For MnGa4 (Im-3m), the biaxial strain in the (110) plane giving a density of 6.248 g/cm³ within 0.008 g/cm³ is sought by calculation (SevenNet-0, SevenNet). Available settings for the runs: -1, 0, +1 and +2 %. No other values can be run.

At 0 % the first run gives 6.300 g/cm³. With the value too high, +2 % is taken next, since stretching a crystal usually lowers its density. Obtained: 6.189 g/cm³. From a linear estimate through the last two points, the target lies at about +0.9 %. The nearest setting available is +1 %, which gives 6.246 g/cm³. The target was 6.248 g/cm³, and this result is within tolerance. Done.